There are 14 crystals that contain lithium. We need one with a band gap of 3.145 eV within 0.100 eV. Each candidate is run separately with PBE in VASP 6.6.1. From earlier calculations, the mean nearest-neighbour distance of every candidate is known. It is listed below.

```
candidate              structure  mean nearest-neighbour distance (Å)
LiMg                   CsCl type                               2.9693
LiHf                     WC type                               2.9630
Li3As                   P6_3/mmc                               2.5480
Li3AlMo2As2O14               P-1                               1.8001
KLi2AgF4                     I-4                               2.0466
Li4GaTl3Se8                  R3m                               2.5104
K2LiP                       Cmcm                               2.8767
SrLi2Ta2O7                I4/mmm                               2.0513
LiTeH                     Pmc2_1                               2.0692
Li8PbO6                      R-3                               1.9466
Li4Cd2SnPb                  R-3m                               2.9043
LiCdF3          cubic perovskite                               2.3910
KLiH2O2                     Amm2                               1.3682
CsKLiLaCl6                 F-43m                               2.8586
```

Earlier results on crystals that contain lithium are used here. In that group, the band gap is mostly smaller where the mean nearest-neighbour distance is larger.

Run 1 is KLi2AgF4. The band gap comes out at 2.641 eV. The value falls short. A crystal with a smaller mean nearest-neighbour distance should help. Li3AlMo2As2O14, at 1.8001 Å, gives 2.825 eV. Linear estimate from the last two results: mean nearest-neighbour distance near 1.3714 Å. Closest remaining candidate: KLiH2O2, at 1.3682 Å. Result: 3.080 eV. This crystal fits the target 3.145 eV. The search ends here, after three runs.